For LaIr3 (R-3m), we look for the share of La replaced by Ce that gives a density of 16.11 g/cm³ within 0.05 g/cm³. The density is calculated with r2SCAN, using VASP 6.6.1. The available settings are 0, 33.3, 66.7 and 100 %. Values between them cannot be run.

At 66.7 %, the first run gives 16.43 g/cm³. The result is too high, and one point does not give a direction. A second run at 33.3 % gives 16.22 g/cm³.

The result moved toward the target but did not reach it. So we go further, to 0 %, and get 15.97 g/cm³. The target of 16.11 g/cm³ lies between the results of 0 % and 33.3 %. These two settings are neighbours, so there is nothing left to try between them, and neither result is within the tolerance. The closer result belongs to 33.3 %, at 16.22 g/cm³. By linear interpolation, the target would be reached at about 19 %.